Our goal is a crystal with a density of 4.23 g/cm³, allowing 0.09 g/cm³ either way. There are 14 crystals of four elements to choose from, and each calculation, done with SevenNet-0+D3(BJ) in SevenNet 0.13.0, covers one of them.

Each candidate's mean atomic mass is known in advance and listed here.

```
candidate    structure  mean atomic mass (u)
LiTi2BiO6       P4/mmm                  40.8
ScAl2GaO6           Cm                  26.5
LuScAl2O6       P2_1/c                  37.0
Sr2ZrPbO6         Amm2                  57.0
ZrHfGe2O8         C222                  45.2
MgSc4ZnO8        F-43m                  28.4
BaCaTi2O6       P4/mmm                  36.9
TiZn2SnO6           R3                  39.3
AlGaSbN3            Cc                  43.4
Ca3Ga2Cl2O5     I4/mmm                  34.2
AlInSbAs          Pmm2                  84.6
YAlGaN3           I4mm                  37.9
BiSbTe2Se          R3m                 133.0
AlGaIn2N4         P3m1                  47.8
```

This trend holds for crystals of four elements in earlier results: a higher mean atomic mass mostly comes with a higher density. It helps us decide which candidate to try.

We start with Ca3Ga2Cl2O5, which gives 4.05 g/cm³.

This is too low, so a crystal with a higher mean atomic mass is chosen next: TiZn2SnO6, with a mean atomic mass of 39.3 u. It gives 5.90 g/cm³.

Too high a result points to a lower mean atomic mass, and LuScAl2O6, at 37.0 u, is calculated next, yielding 5.56 g/cm³.

That's above the target. Next is BaCaTi2O6, whose mean atomic mass is lower at 36.9 u, and it gives 5.02 g/cm³.

At this point the exercise has a clear outcome. Following the rule, the wanted crystal should have a mean atomic mass from 34.2 u to 36.9 u, but no untried candidate lies in that interval. Of the crystals we did compute, Ca3Ga2Cl2O5 came nearest, with 4.05 g/cm³. In all, the search took four runs.